# Crystals of space group Amm2: finding a crystal by its refractive index

Task: pick out, from 13 crystals of space group Amm2, one with a refractive index of 2.257 (within 0.030). The refractive index comes from PBE runs in VASP 6.6.1, one crystal per run. Earlier calculations give the minimum direct gap of each candidate. They are listed below.

| candidate | minimum direct gap (eV) |
|---|---|
| CaTi2PbO6 | 2.5 |
| Li8SiGeO8 | 4.5 |
| NaTaO3 | 3.1 |
| NbInPb2O6 | 2.8 |
| CaZn3S4 | 2.0 |
| CsRbAu2Se2 | 1.8 |
| Sr2ZrHfO6 | 3.9 |
| CsNbO3 | 4.2 |
| Al4AsP3 | 1.5 |
| MgCd3S4 | 1.5 |
| Ag5PS4Cl2 | 1.6 |
| NaLiCl2O8 | 5.7 |
| Sr2HfTiO6 | 3.2 |

We use a rule from earlier results for crystals of space group Amm2. A larger minimum direct gap usually comes with a lower refractive index. This guides the choice. The first candidate is Sr2HfTiO6. Its refractive index comes out at 2.188. The value falls short. We choose NbInPb2O6 next, since its minimum direct gap, 2.8 eV, is smaller. It gives 2.372. Drawing a straight line through the last two results suggests a minimum direct gap of about 3.0 eV. Next is NaTaO3, which comes nearest with 3.1 eV. It returns 2.255. This is the crystal we were looking for.